### Finding the pressure that gives Nb3WSeS7 (P3m1) a chosen lattice parameter c

This section records a search for the pressure at which the lattice parameter c of Nb3WSeS7 (P3m1) equals 23.785 Å to within 0.060 Å. All runs used rev-vdW-DF2 in CP2K. Only the settings 0, 1.5, 3 and 6 GPa are open to calculation here.

A first calculation at 0 GPa gives 24.567 Å.

The current value is too high. From physics, pressure usually shortens the lattice parameters. The next setting is therefore 3 GPa, and there the value is 23.792 Å.

That result lies close enough to the target of 23.785 Å, and the search stops after two runs.